Here 13 crystals of space group Immm that contain oxygen are searched for a band gap of 2.76 eV, within 0.10 eV. PBE runs in the unnamed code take them one after another.

Known from earlier calculations, the volume per atom values of the candidates are as follows.

| candidate | volume per atom (Å³) |
|---|---|
| TiSn3O8 | 12.11 |
| GeSn3O8 | 11.87 |
| Hf2B2O | 12.55 |
| SiO2 | 11.51 |
| Mg2ZnO3 | 9.80 |
| Cs2O2 | 27.55 |
| KNbO2 | 29.31 |
| LaHfO | 25.38 |
| SnO2 | 11.34 |
| Na4AlO | 25.61 |
| Al2O3 | 9.21 |
| Mg3Zn2O5 | 9.84 |
| CaAlO | 22.14 |

In earlier results on crystals of space group Immm that contain oxygen, volumes per atom and band gaps mostly move in opposite directions: a larger volume per atom, a smaller band gap. That guides the choice.

First up: Mg3Zn2O5. Result: 2.53 eV. Below target, so Al2O3 is chosen for its smaller volume per atom of 9.21 Å³. It yields 5.20 eV. The last result is above the target, so the search moves to a larger volume per atom. Mg2ZnO3, with 9.80 Å³, gives 2.70 eV. This is the crystal that was looked for.